Finding the thickness of a film with (110) faces that gives ScCu (CsCl type) a target work function

I look for the thickness of a film with (110) faces at which the work function of ScCu (CsCl type) comes to 3.437 eV, within 0.005 eV, using PBE in GPAW 26.7.0. Only the settings 4.6, 9.2, 13.8 and 18.5 Å can be calculated here.

I start at 13.8 Å, which gives 3.534 eV. The value is too high. With only one run the direction is unknown, so I try 18.5 Å next, which gives 3.537 eV. The direction was wrong. At 4.6 Å, on the other side, I get 3.437 eV. With this, the search is done. The result is within the tolerance, and it took three runs.

I collect the runs from this section in the following table, in chronological order.

```
thickness (Å),work function (eV)
13.8,3.534
18.5,3.537
4.6,3.437
```